To find the share of S replaced by Se at which MgS (rock salt) has a transverse speed of sound of 4.04 km/s (within 0.20 km/s), I ran a series of PET-OMAD-S calculations in UPET. Please keep in mind that only 0, 50, 75 and 100 % can be computed. Intermediate settings are not accessible.

At 75 %, the calculation gives 3.37 km/s. Because the result is too low and the trend is not yet known, I ran a second calculation at 50 %. The result was 3.65 km/s. A straight line through the last two runs reaches the target at about 15 %. The nearest available setting is 0 %, which gave 4.48 km/s. Between 0 % and 50 %, two adjacent settings, the result passes the target of 4.04 km/s, but neither lies within the tolerance. The search therefore concludes without a match. The nearest result is that of 50 %, at 3.65 km/s, and a straight line between the two results suggests the target would be reached at approximately 27 %.